Question: which of the 10 crystals that contain phosphorus has an effective hole mass of 0.429 mₑ, within 0.009 mₑ? I calculate the effective hole mass with MS2 in VASP 6.6.1, one candidate at a time.

Table of minimum direct gap for the candidates, taken from earlier calculations:

| candidate | structure | minimum direct gap (eV) |
|---|---|---|
| GaInP2 | P-4m2 | 1.46 |
| AlInP2 | P3m1 | 2.05 |
| Al3Ga2AsP4 | Imm2 | 1.92 |
| Al2AsP | R3m | 2.59 |
| In4SbP3 | P-43m | 0.33 |
| AlBP2 | P3m1 | 1.88 |
| GaAlP2 | P3m1 | 2.17 |
| CaP2C | R-3m | 1.13 |
| AlGaAsP | R3m | 1.70 |
| ScAlP2 | P3m1 | 2.12 |

I go by a trend from earlier results for crystals that contain phosphorus: the ones with a larger minimum direct gap mostly also have a larger effective hole mass. First candidate: ScAlP2. Its effective hole mass comes out as 1.911 mₑ. The result is too high. Next is In4SbP3, with a minimum direct gap of 0.33 eV, which is smaller. It gives 0.091 mₑ. That is below the target. I move to a larger minimum direct gap and take CaP2C (1.13 eV), which gives 0.300 mₑ. Drawing a straight line through the last two points, I expect the target near a minimum direct gap of 1.62 eV. I take AlGaAsP (1.70 eV) and get 0.267 mₑ. Against the rule of thumb, AlGaAsP takes me further from the target. The minimum direct gap alone does not decide it, and I go on. Since the value is too low, I pick AlBP2, whose minimum direct gap is larger at 1.88 eV. Result: 0.431 mₑ. That is the one. I stop here.